I looked for one of 10 crystals of space group R-3m with a Debye temperature of 206 K within 10 K, calculating the candidates one by one with PET-OMat-S in UPET. The table below lists each candidate together with its mean atomic mass, known beforehand.

```
candidate   mean atomic mass (u)
Zn2Cr3AlS8                  40.7
ZnPdO2                      50.9
Nb2AgRu3                    99.5
Zr4HfN5                     61.3
Hf2NiRuSi2                  95.5
CdPb3Se2S2                 119.5
LiGaS2                      35.2
Mg3Zn2O5                    28.4
BeSnSe2                     71.4
Cr7W6                      112.8
```

I chose candidates with one trend in mind: in earlier results for crystals of space group R-3m, those with a higher mean atomic mass tend to have a lower Debye temperature.

First up was Mg3Zn2O5, at 638 K. Since the result is above the target, I picked CdPb3Se2S2, whose mean atomic mass is higher, at 119.5 u. It came out at 169 K. A linear estimate based on the last two runs points to a mean atomic mass of about 112.3 u, so I took Cr7W6, whose mean atomic mass of 112.8 u is the nearest remaining. It gave 321 K. I've come to the end of the search without finding a match. Going by the results so far and the rule we've been searching by, the crystal we want should have a mean atomic mass between 112.8 u and 119.5 u, but none of the candidates I haven't yet tried falls in that range. Over three runs in all, the nearest I got was CdPb3Se2S2, at 169 K.